Which of the films that contain nickel has the wanted net spin moment per atom

Which of 9 films that contain nickel has a net spin moment per atom of 0.99 μB, to within 0.05 μB? The net spin moment per atom is calculated with vdW-DF-cx in SIESTA, one candidate at a time. The structures had been relaxed beforehand with PBE.

Values of density of states near the Fermi level for the candidates come from earlier calculations and are given below.

```
candidate,crystal structure,film,DOS within 0.2 eV of the Fermi level (states/eV per atom)
Fe3Ni2(001),Immm,20.0 Å,0.9
FeNi(11-20),WC type,8.8 Å,1.0
Ni3Pt2(001),C2/m,4.2 Å,1.9
NiPt(11-20),WC type,5.4 Å,2.0
NiO(001),rock salt,6.3 Å,1.0
FeNi3(111),Cu3Au type,6.1 Å,1.0
CoNiPt(010),Imm2,9.1 Å,1.3
Ni2Pd(11-20),P-3m1,6.6 Å,1.9
NiPd(001),Pmmn,5.4 Å,1.9
```

Among films that contain nickel, a higher density of states near the Fermi level has mostly gone with a smaller net spin moment per atom in earlier results. The search uses this as a guide, within films that contain nickel.

The search starts with FeNi(11-20), whose net spin moment per atom comes out at 1.73 μB. Too high. The next candidate should have a higher density of states near the Fermi level, so Ni3Pt2(001) (1.9 states/eV per atom) is tried. It gives 0.67 μB. Since the value is too low, CoNiPt(010) is chosen for its lower density of states near the Fermi level of 1.3 states/eV per atom. Its result is 0.98 μB. The crystal matches the target of 0.99 μB, so no further crystals need checking.